### Screening crystals that contain germanium for a crystal with a given effective electron mass

Target: an effective electron mass of 0.579 mₑ, with a tolerance of 0.020 mₑ. Candidates: 12 crystals that contain germanium. Each is calculated in turn with PBE in the unnamed code. Earlier calculations give the following values of band gap for the candidates:

| candidate | structure | band gap (eV) |
|---|---|---|
| SiGe | R3m | 0.51 |
| HfGeSn4N8 | Pm | 0.41 |
| ZrHfGe2O8 | Pmmm | 0.95 |
| Si7Ge2Sn | Cm | 0.30 |
| SiGeSn2O8 | P2/m | 1.17 |
| Zr3GeO8 | P2/m | 2.26 |
| GeSn2Te2Se | P3m1 | 0.38 |
| LuNbGe2O8 | I-4m2 | 2.90 |
| Cs2RbGe3I9 | P-3m1 | 0.62 |
| Na4SiGeSO5 | Cm | 2.80 |
| La2SiGeO7 | Cm | 4.29 |
| Si5GeN8 | Pm | 3.90 |

The choice is guided by earlier results for crystals that contain germanium, where a larger band gap mostly went along with a larger effective electron mass. We start with SiGe. Its effective electron mass comes out as 0.258 mₑ. That's too low, so next is a crystal with a larger band gap: SiGeSn2O8, at 1.17 eV. It gives 0.214 mₑ. The rule of thumb fails for SiGeSn2O8, whose result moved away from the target. The band gap alone does not settle it, so we keep going. Because the result is too low, Zr3GeO8 is calculated next. Its band gap of 2.26 eV is larger, and it yields 0.587 mₑ. That matches the target within the tolerance. This crystal is the one we were looking for.